# Finding a crystal with the wanted defect formation energy among chlorine vacancies in crystals that contain chlorine

Among 12 chlorine vacancies in crystals that contain chlorine, we want one whose defect formation energy comes to 4.46 eV, within 0.10 eV. Calculations run one candidate at a time with PBE in Quantum ESPRESSO. We already have the maximum shift of a host atom for all candidates from earlier calculations. Here they are:

```
candidate,crystal structure,defect,max. shift of a host atom (Å)
Au2BrCl,I4_1md,"Cl vacancy, −2.4% biaxial strain in the (001) plane, cell of 31 atoms",0.840
CsScCl3,P6_3/mmc,"Cl vacancy, cell of 29 atoms",0.128
RbNiCl3,P6_3/mmc,"Cl vacancy, cell of 29 atoms",0.147
Li6ZnCl8,Fm-3m,"Cl vacancy (6-fold site), cell of 29 atoms",0.020
CsMgCl3,P6_3/mmc,"Cl vacancy, cell of 29 atoms",0.106
CsSrCl3,Cmcm,"Cl vacancy (4-fold site), cell of 29 atoms",0.061
LuBi2ClO4,P4/mmm,"Cl vacancy, cell of 31 atoms",0.020
NaCl,rock salt,"Cl vacancy, cell of 31 atoms",0.035
CdCl2,–,"Cl vacancy, sheet, cell of 35 atoms",0.162
CsK3Cl4,Pm-3m,"Cl vacancy (next to 6 K), cell of 31 atoms",0.084
CsRbClF,P4mm,"Cl vacancy, cell of 31 atoms",0.074
K3Mn2Cl7,I4/mmm,"Cl vacancy (site 3 of 3), cell of 23 atoms",0.287
```

Among chlorine vacancies in crystals that contain chlorine, a larger maximum shift of a host atom has mostly gone with a lower defect formation energy in earlier results. We use that to guide the choice.

The first candidate is the Cl vacancy in NaCl, and its defect formation energy comes out as 4.65 eV.

Being too high, this points towards a larger maximum shift of a host atom. The candidate the Cl vacancy in CsSrCl3, with a maximum shift of a host atom of 0.061 Å, gives 4.49 eV.

With that, the crystal we were after is found, after two runs.